The task is to find a share of Se replaced by S for GeSe (single layer). At that share of Se replaced by S, the lattice parameter b should be 4.232 Å, within 0.005 Å. Calculations with SevenNet-l3i5 in SevenNet 0.13.0 answer this. The settings at which a calculation may be performed are restricted to 0, 25, 50, 75 and 100 %.

The first run is at 25 %. It gives 4.242 Å.

Too high so far. One point cannot show the trend. The next run is at 50 %, and it gives 4.219 Å.

Between 25 % and 50 % there is no other setting. The target, 4.232 Å, falls between their results. Neither is close enough. The best result is 4.242 Å, from 25 %. Interpolating linearly gives an estimate of about 36 %.